**Worked exercise: finding the strain along [100] under uniaxial stress that gives Ba3ZrTi2O9 (Cmmm) a chosen mean nearest-neighbour distance**

We want the strain along [100] under uniaxial stress at which Ba3ZrTi2O9 (Cmmm) has a mean nearest-neighbour distance of 2.166 Å. A deviation of up to 0.001 Å is acceptable. The calculations use rigid-ion Morse in LAMMPS. The allowed settings are -1.6, -0.8, 0, +0.8 and +1.6 %, and no others.

At 0 %, the calculation gives 2.162 Å.
We have a value that is too low. It is known that stretching a crystal usually moves its atoms apart. That points the search toward +1.6 %. With +1.6 % we obtain 2.168 Å.
From the last two points, a straight line predicts the target at roughly +1.07 %. We choose +0.8 %, which is closest. The result is 2.166 Å.
This is within the tolerance. The search ends here.